We want to find, among 11 zinc-doped crystals, a crystal with a substitution energy of 9.234 eV, allowing 0.200 eV either way. The substitution energy is calculated for one candidate after another with PBEsol in the unnamed code. From earlier calculations, we already know the distance to the site's neighbours of each candidate. They are listed here.

| candidate | crystal structure | defect | mean distance to neighbours (Å) |
|---|---|---|---|
| GaInSb2 | Cm | Zn-doped, cell of 32 atoms | 2.859 |
| Ni2Pt2SiGe3 | Pm | Zn-doped, cell of 32 atoms | 2.623 |
| TaAl5Rh4 | P4/mmm | Zn-doped, cell of 40 atoms | 2.580 |
| NbPt2Si3 | Pmc2_1 | Zn-doped, cell of 24 atoms | 2.658 |
| Zr3Nb2Ga3 | P6_3/mcm | Zn-doped, cell of 32 atoms | 2.865 |
| SiO2 | P4_12_12 | Zn-doped, cell of 24 atoms | 1.861 |
| Al2O3 | R3m | Zn-doped, cell of 35 atoms | 2.108 |
| Sc5InSbN5 | P3m1 | Zn-doped, cell of 36 atoms | 2.068 |
| Al12CuRu | Amm2 | Zn-doped, cell of 56 atoms | 2.836 |
| Ga6P5N | Cm | Zn-doped, cell of 36 atoms | 2.112 |
| Pt2Si | I4/mmm | Zn-doped, cell of 24 atoms | 2.688 |

Earlier results tell us something helpful about zinc-doped crystals: those with a larger distance to the site's neighbours mostly have a lower substitution energy. We let this guide the search.

To begin, we take Zn-doped TaAl5Rh4, which gives 0.951 eV.

Too low. The next candidate should have a smaller distance to the site's neighbours, so we take Zn-doped SiO2, at 1.861 Å, and get 9.302 eV.

This lies within the tolerance, so the search ends with this crystal.